Finding the share of Mo replaced by Ta that gives MoSe2 (P6_3/mmc) a chosen mean nearest-neighbour distance

For MoSe2 (P6_3/mmc), which share of Mo replaced by Ta gives a mean nearest-neighbour distance of 2.605 Å, within 0.003 Å? We answer this with calculations in VASP, using rev-vdW-DF2. A run may be requested at 0, 25, 50, 75 and 100 %, but not at any other setting.

The first run, at 50 %, gives 2.564 Å.
The result falls short of the target, but it does not tell us which way to go. A second run at 75 % gives 2.585 Å.
A straight line through the last two runs reaches the target at about 99 %. The nearest available setting is 100 %, which gives 2.606 Å.
The value lies inside the tolerance, so the search finishes with three runs.